**Which of the films that contain sulfur has the wanted electron affinity**

The task is to find which of 13 films that contain sulfur has an electron affinity of 4.22 eV, give or take 0.09 eV. Each candidate is calculated in turn with PBEsol, using GPAW. The atomic positions and cell shapes come from an earlier relaxation with PBE, a different method from the one used for the values themselves.

Previous calculations have established the band gap of every candidate. These values are collected in the following table.

| candidate | crystal structure | film | band gap (eV) |
|---|---|---|---|
| Zn4TeS3(10-10) | – | 13 Å, Te at the surface | 0.730 |
| Zn4SeS3(10-10) | – | 13 Å, Se at the surface | 1.666 |
| Cd2TeS(11-20) | R3m | 6.7 Å | 1.447 |
| TiSnS4(110) | Imma | 10.2 Å | 0.813 |
| ZrGeSO3(001) | – | 11 Å, S at the surface | 0.975 |
| Cd3TeSeS(010) | Imm2 | 8.9 Å | 1.098 |
| PtS(101) | P4_2/mmc | 15.3 Å | 0.251 |
| MnCdS2(100) | Pmn2_1 | 8.2 Å | 0.808 |
| Ba2S3(110) | I4_1md | 6.5 Å | 1.656 |
| Pb3SeS2(110) | I4/mmm | 9.1 Å | 0.830 |
| Be2Cd2TeS3(11-20) | P3m1 | 3.9 Å | 2.866 |
| LiNbS3(11-20) | R3c | 6.3 Å | 1.106 |
| ZnS(10-10) | wurtzite | 13.3 Å | 2.081 |

Earlier results for films that contain sulfur show that those with a larger band gap mostly have a smaller electron affinity. This trend guides the choice among the candidates.

The first candidate is PtS(101), whose electron affinity comes out at 5.22 eV. The last result lies above the target, which calls for a larger band gap. The candidate ZrGeSO3(001), at 0.975 eV, yields 5.02 eV. Too high, so we move to a larger band gap. The choice is Ba2S3(110), whose band gap is 1.656 eV, and its result is 2.36 eV. Joining the last two results with a straight line points to a band gap near 1.180 eV. The closest remaining candidate is LiNbS3(11-20), at 1.106 eV, which yields 5.01 eV. To bring the value down toward the target, we take Cd2TeS(11-20), with a larger band gap of 1.447 eV. Its result is 4.13 eV. That result lies within the tolerance, which makes this crystal the one being sought. The search ends after five runs.